The task: find the biaxial strain in the (110) plane at which Co3S4 (Fd-3m) has a mean nearest-neighbour distance of 2.1637 Å, within 0.0010 Å. We use PBE in VASP 6.6.1 for each run. Keep the available settings in mind. They are -1.5, -0.75, 0, +0.75 and +1.5 %, and nothing in between.

The first run, at −1.5 %, gives 2.1517 Å. With the value too low, we look to what we know: stretching a crystal usually moves its atoms apart. This points to −0.75 %, which gives 2.1576 Å. From the last two runs, a linear estimate puts the target at about +0.03 %. We take 0 %, the closest available. It gives 2.1643 Å. That is within the tolerance, so the search stops here.